We calculate the bulk modulus of 13 crystals of space group P-1 one by one with MACE-MPA-0 in MACE until one lands within 8.0 GPa of 194.3 GPa. Earlier calculations supply the volume per atom for every candidate. The table collects these values.

```
candidate    volume per atom (Å³)
HfSi2GeO8                    9.44
MgWH2O5                     12.54
TiSi2GeO8                    9.03
ZrSi2GeO8                    9.58
Li4GeO4                     10.32
CsKTl2O2                    27.15
NiPd2PtSi4                  14.23
Rb4GeO4                     22.17
Fe2SbAsS2                   15.46
Al2AgAu                     17.30
NiPdH4S2O10                 11.14
Sc8GaInN10                  11.44
Y2Sc4AlInN8                 12.15
```

The choice draws on earlier results for crystals of space group P-1: where the volume per atom is larger, the bulk modulus is mostly lower. The first candidate is ZrSi2GeO8, with a bulk modulus of 226.2 GPa. Too high. The next choice is Sc8GaInN10, with a larger volume per atom of 11.44 Å³, and it returns 189.3 GPa. The result lies within the tolerance, so this is the crystal we look for, found after two runs.